The aim is to find the pressure at which Au2S (Pn-3m) attains a volume per atom of 23.326 Å³ (tolerance 0.080 Å³). Calculations with SevenNet-0+D3(BJ) in SevenNet are used to answer this. Calculations are available only at the following settings: 0, 1.5, 3 and 6 GPa.

The search begins at 1.5 GPa, which gives 23.784 Å³. At this stage the result is too high. It is known that pressure lowers the volume per atom. The search therefore moves to 3 GPa, where the value is 23.342 Å³. This meets the target within the tolerance. The search concludes after two runs.